### Finding the pressure that gives Si3C (P-4m2) a target density

Calculations with PBE in the unnamed code are used to find out at which pressure the density of Si3C (P-4m2) equals 2.809 g/cm³, to within 0.009 g/cm³. Only the settings 0, 3, 6 and 9 GPa can be computed.

The first run, at 0 GPa, gives 2.687 g/cm³.

The current result is too low. Since pressure raises the density, the next setting is chosen on the side that corrects this, which is 6 GPa. It gives 2.809 g/cm³. This result is within the tolerance, so the search ends here.